### Crystals of space group Pm-3m: selection by maximum atomic spin moment

Among 11 crystals of space group Pm-3m, one with a maximum atomic spin moment of 0.88 μB (tolerance 0.07 μB) is sought. Candidates are calculated one by one using PW91 in FLEUR. Structures used here come from an earlier relaxation with PBEsol.

Table of densities of states near the Fermi level for all candidates, taken from earlier calculations:

| candidate | DOS within 0.2 eV of the Fermi level (states/eV per atom) |
|---|---|
| ZnCo3C | 1.0 |
| Co4N | 1.3 |
| Mn3ZnN | 0.8 |
| Mn3GaN | 0.7 |
| Fe4N | 1.2 |
| Cr3GaP | 0.8 |
| Mn3ZnC | 1.0 |
| CdNi3O4 | 0.4 |
| Mn3GaC | 0.7 |
| CdCo3O4 | 1.6 |
| ZnFe3C | 0.7 |

Guiding rule, from earlier results for crystals of space group Pm-3m: the density of states near the Fermi level and the maximum atomic spin moment mostly rise together, so a higher density of states near the Fermi level points to a larger maximum atomic spin moment.

First candidate: Mn3ZnN. Calculated maximum atomic spin moment: 1.22 μB.

Too high. Moving to a lower density of states near the Fermi level, Mn3GaN (0.7 states/eV per atom) is calculated and yields 0.92 μB.

This crystal meets the target, and no further candidates need to be checked.